# Which strain along [11-20] under uniaxial stress gives YB2 (P6/mmm) the wanted density

At which strain along [11-20] under uniaxial stress does YB2 (P6/mmm) have a density of 5.246 g/cm³, within 0.007 g/cm³? The calculations below, done with PBEsol in GPAW 26.7.0, answer this. The available settings for runs are -3, -2, -1 and 0 %, and no others.

Starting at 0 % gives 5.185 g/cm³.

The value so far is too low. Since stretching a crystal usually lowers its density, the next run was −2 %, which gave 5.259 g/cm³.

The target lies between the results at −2 % and 0 %, so the next run is at −1 %, between them. It gives 5.222 g/cm³.

Between the neighbouring settings −2 % and −1 %, the result crosses 5.246 g/cm³, but neither one is within the tolerance. So no available setting meets the target. The closest result is 5.259 g/cm³, from −2 %. Linear interpolation puts 5.246 g/cm³ at about −1.6 %.